Selecting crystals of two elements by their electronic permittivity: a worked example

We search 10 crystals of two elements for one with an electronic permittivity of 5.14, within 0.20. One candidate at a time is calculated with LDA in Quantum ESPRESSO 7.5.

Before choosing, we collect what is already known. Earlier calculations provide the minimum direct gap for each candidate:

| candidate | structure | minimum direct gap (eV) |
|---|---|---|
| BeSe | zinc blende | 4.422 |
| SiO2 | P4_32_12 | 5.580 |
| K2O | antifluorite | 2.745 |
| ZnS | zinc blende | 2.124 |
| CaSe | rock salt | 2.708 |
| CaF2 | fluorite | 7.630 |
| ZrO2 | P2_1/c | 3.680 |
| LiI | rock salt | 4.503 |
| K2Se | antifluorite | 2.330 |
| GaN | rock salt | 3.205 |

Among crystals of two elements, a larger minimum direct gap mostly goes with a lower electronic permittivity, as earlier results show. We use this to choose among the candidates.

Candidate 1 is LiI, with a calculated electronic permittivity of 4.49.

The value is short of the target, so a crystal with a smaller minimum direct gap comes next. For ZrO2, with 3.680 eV, the result is 5.27.

The result lies within the tolerance around the target, which makes this crystal the answer to the search.